Progress report: searching crystals that contain oxygen for a chosen minimum direct gap

The question is which of 12 crystals that contain oxygen has a minimum direct gap of 5.2 eV, within 0.2 eV. We calculate the minimum direct gap with HSE06@PBE in GPAW 26.7.0, one candidate at a time. Before these calculations, the structures had already been relaxed with PBE.

The candidates and their known mean atomic mass are listed in the table.

| candidate | structure | mean atomic mass (u) |
|---|---|---|
| AlAgO2 | R3m | 42 |
| GeSnO3 | Amm2 | 48 |
| ZrGeO4 | I4_1/a | 38 |
| Mg2SnO4 | Pbam | 33 |
| TaAlO4 | P2/c | 45 |
| LaGaO3 | cubic perovskite | 51 |
| TaNb2AsO10 | Pm | 43 |
| RbClO3 | R3m | 34 |
| ZrHfSi2O8 | I-4m2 | 38 |
| Zr2SnPbO6 | P4/mmm | 60 |
| Si3Ge2O10 | C2 | 26 |
| Nb2O5 | Cmmm | 38 |

For crystals that contain oxygen, previous results suggest that the mean atomic mass and the minimum direct gap tend to move in opposite directions: a higher mean atomic mass mostly means a smaller minimum direct gap. The search makes use of this. The search begins with ZrHfSi2O8, with a minimum direct gap of 7.2 eV. Since the value is too high, we picked LaGaO3, which has a higher mean atomic mass of 51 u. The result is 5.3 eV. This crystal is the one we were looking for, so the search stops here.